The question here is at which biaxial strain in the (100) plane the density of AlCu (C2/m) reaches 5.39 g/cm³, within 0.02 g/cm³. We answer it with PET-MAD-S 1.6 calculations in UPET 0.3.1. Keep in mind that runs are possible only at -2.4, -1.2, 0, +1.2 and +2.4 %, and at no other setting.

We begin at 0 %, which gives 5.49 g/cm³.

The value so far is too high. We know that stretching a crystal usually lowers its density, so the next setting should be on the side this points to. That is +2.4 %, and it gives 5.30 g/cm³.

A straight line through the last two runs reaches the target at about +1.3 %. The nearest setting we can use is +1.2 %, and it gives 5.40 g/cm³.

Close enough, so no further runs are needed.